Screening crystals that contain antimony for a target shear modulus

This entry follows a search through 14 crystals that contain antimony for a shear modulus of 71.8 GPa, within 2.0 GPa. Each candidate is calculated in turn with MACE-MPA-0+D3(BJ), using MACE.

The table below lists the mean nearest-neighbour distance of each candidate, as found in earlier calculations.

```
candidate,structure,mean nearest-neighbour distance (Å)
BiSbTe2,P3m1,3.05
In2SbP,P-4m2,2.65
NaSbO3,P4/mbm,2.07
Ga5SbAs2P2,R3m,2.41
Zr4BiSb3O14,R-3m,2.16
Sb2Te2Se,Pm,2.95
Ba5CaSb2N2,I4/mmm,2.85
Al2GaSbAsP,P1,2.42
Bi4Sb2Te9,C2/m,3.06
Ga4Sb2AsP,Pm,2.46
Sb2Te2Se,P-1,2.93
BiSbTe2Se,Pm,2.97
TaFeSb,half-Heusler,2.54
AlGa5SbAs5,P2,2.47
```

Since earlier results for crystals that contain antimony show a larger mean nearest-neighbour distance mostly going with a lower shear modulus, the search follows that pattern when choosing candidates.

A first calculation for BiSbTe2Se gives a shear modulus of 16.5 GPa.

Too low. We move to a smaller mean nearest-neighbour distance and try Zr4BiSb3O14 (2.16 Å), which gives 72.6 GPa.

So this is the crystal we were looking for.